# On the biaxial strain in the (0001) plane at which ZrHf2C2N (P3m1) attains a set volume per atom

The search concerns ZrHf2C2N (P3m1): which biaxial strain in the (0001) plane gives a volume per atom of 12.9 Å³, within 0.1 Å³? It is carried out with PET-OMat-S in UPET. Runs are restricted to the settings -1.2, 0, +1.2 and +2.4 %.

The first run is made at 0 %. Result: 12.4 Å³. So far the result is too low. It is known that stretching a crystal usually gives it more volume. The next setting was therefore +1.2 %, which gave 12.6 Å³. A straight line through the two latest results meets the target at about +3.0 %. The setting +2.4 % is taken as nearest and gives 12.9 Å³. This result lies within the tolerance, so no further runs are needed. Total: three runs.